### Finding the share of Fe replaced by Mn at which FeCoB (Fmmm) reaches a wanted net spin moment per atom

We look for the share of Fe replaced by Mn at which FeCoB (Fmmm) has a net spin moment per atom of 0.91 μB (to within 0.01 μB), using PBEsol in VASP. Runs can be performed at 0, 25, 50, 75 and 100 %, but not at any intermediate setting.

The first calculation, at 100 %, yields 0.69 μB. A value that is too low at an end setting leaves only one direction open. Moving that way, we try 50 % next and find 0.78 μB. Not far enough yet. Continuing to 0 % gives 0.91 μB. This lies within the tolerance, which completes the search.